The task: find, among 13 crystals of space group Cm, a crystal whose volume per atom is 29.36 Å³, within 0.70 Å³. Each candidate gets its own r2SCAN+D3(BJ) calculation in VASP 6.6.1. The table lists the mean atomic mass of each candidate, which we already know.

```
candidate    mean atomic mass (u)
BiSbS3                      85.38
AlB4As2N3                   26.21
GaAlSb2                     85.06
Al3B3AsN5                   21.53
Al3B3PN5                    17.87
Sb4As2Te3Se                109.87
In5BiS9                     71.44
Ga6Te4SeS                   86.65
ZrSn3Se8                    89.93
Tl2Pt4Bi3I3                183.06
Al3B3SbN5                   25.43
TiWS4                       59.99
Zr4Te5S3                    91.59
```

The choice follows a trend seen in earlier results for crystals of space group Cm. Those with a higher mean atomic mass mostly have a larger volume per atom.

We start with BiSbS3, whose volume per atom comes out at 25.22 Å³.

Since the value lies below the target, we move to a higher mean atomic mass and take Sb4As2Te3Se, at 109.87 u. It yields 29.43 Å³.

This is the crystal we are looking for, so the search stops here.